Here we search for the pressure at which the density of CdPbS2 (P3m1) equals 5.44 g/cm³ to within 0.01 g/cm³, using r2SCAN in VASP. The settings we can compute are limited to 0, 0.5, 1 and 2 GPa.

Our first run is at 0 GPa and gives 5.32 g/cm³. So far the result is too low. We know that pressure raises the density, and that points the search toward 0.5 GPa. The run with 0.5 GPa gave 5.38 g/cm³.

The linear estimate from the last two runs is about 1.00 GPa. The nearest setting we can use is 1 GPa, and it gives 5.44 g/cm³. That is within the tolerance, so the search stops here.

To keep things easy to follow, all runs are collected below in the order they were done.

| pressure (GPa) | density (g/cm³) |
|---|---|
| 0 | 5.32 |
| 0.5 | 5.38 |
| 1 | 5.44 |